Locating the pressure at which Al3B5N8 (Amm2) reaches a target lattice parameter c

Using VASP with r2SCAN+D3(BJ), we locate the pressure at which Al3B5N8 (Amm2) reaches a lattice parameter c of 9.510 Å to within 0.003 Å. The available settings are limited to 0, 2, 4 and 6 GPa.

At 0 GPa, the first calculation yields 9.486 Å. Because the first run already sits at the end of the available range and its result is too low, the search continues on the one remaining side with 2 GPa, which yields 9.510 Å. This value is within the tolerance, which ends the search.